**Which strain along [001] under uniaxial stress gives the target transverse strain in GaIn4Sb5 (Imm2)**

The question is what strain along [001] under uniaxial stress brings the transverse strain of GaIn4Sb5 (Imm2) to -0.788 %, give or take 0.080 %. It is settled by r2SCAN calculations in VASP 6.6.1. The available settings are -2.4, -1.2, +1.2 and +2.4 %, and no others.

First run at -1.2 %: the result is 0.417 %. So far the result is too high. It is known that a crystal that is stretched in one direction usually shrinks across it. The search therefore moves to +2.4 %, which gives -0.764 %. The run at +2.4 % gives -0.764 %, which meets the target of -0.788 %.